## Which biaxial strain in the (110) plane gives HfRuPb2O6 (I4/m) the mean nearest-neighbour distance we want

Here's the question. At what biaxial strain in the (110) plane does the mean nearest-neighbour distance of HfRuPb2O6 (I4/m) reach 2.1208 Å, within 0.0008 Å? We answer it with PBEsol calculations in VASP 6.6.1. We can't pick any setting we like. We can run at -2.4, -1.2, 0, +1.2 and +2.4 %, and only there.

Let's begin at 0 %. We get 2.1166 Å. Right now we are too low. Here is the physics: stretching a crystal usually moves its atoms apart. That points to +2.4 %. The result is 2.1231 Å.

Put a straight line through those two points. The target sits at roughly +1.6 %. We run +1.2 %, the nearest setting, and get 2.1210 Å. That is inside the tolerance. We end the search after three runs.